### A survey of crystals of space group Immm in pursuit of a target minimum direct gap

Here, 8 crystals of space group Immm are candidates for a minimum direct gap of 3.47 eV, with a tolerance of 0.06 eV. Their minimum direct gaps are calculated singly with WC, run in Quantum ESPRESSO, until one fits. Relaxation of the crystal structures preceded these calculations and was carried out with PBEsol. As a guide, the following table gives the mean atomic mass of each crystal, already known.

| candidate | mean atomic mass (u) |
|---|---|
| ScAl2N3 | 23.5 |
| Mg4CdO5 | 29.0 |
| Al2BN3 | 17.8 |
| YAl2N3 | 30.8 |
| Al2GaN3 | 27.6 |
| LiC | 9.5 |
| Al2InN3 | 35.1 |
| Sc2InN3 | 41.1 |

Earlier results for crystals of space group Immm show that those with a higher mean atomic mass mostly have a smaller minimum direct gap, and this guides the choice among the candidates. For ScAl2N3, the first crystal examined, the result is 2.22 eV. With the value below the target, LiC is chosen for its lower mean atomic mass of 9.5 u. Its result is 3.43 eV. This crystal is therefore the one sought, and the search ends here.